This record asks which of 12 crystals that contain boron has a Fermi velocity of 6.115 ×10⁵ m/s, to within 0.200 ×10⁵ m/s. The Fermi velocity is calculated for one candidate at a time with r2SCAN+rVV10 in VASP 6.6.1. Before these calculations, all geometries had been optimised using r2SCAN. The candidates and their previously known mean atomic mass are listed here.

| candidate | structure | mean atomic mass (u) |
|---|---|---|
| ZrTaB2 | P4/mmm | 73 |
| TiVB2 | Amm2 | 30 |
| YB2 | I4/mmm | 37 |
| VMoB2 | Amm2 | 42 |
| MoB2 | P6/mmm | 39 |
| HfTaB2 | P4/mmm | 95 |
| WB | Cmcm | 97 |
| VCrB2 | Amm2 | 31 |
| VWB2 | Amm2 | 64 |
| YB2 | P6/mmm | 37 |
| MoB | Cmcm | 53 |
| NiB | Cmcm | 35 |

Earlier work on crystals that contain boron suggests that their mean atomic masses and Fermi velocities mostly rise together, a higher mean atomic mass going with a higher Fermi velocity. That guided the selection here. The first candidate is NiB, with a Fermi velocity of 5.084 ×10⁵ m/s. To bring the value up, a candidate with a higher mean atomic mass is needed. MoB, whose mean atomic mass is 53 u, gives 6.081 ×10⁵ m/s. MoB gives 6.081 ×10⁵ m/s and so meets the target. In all, two runs were needed.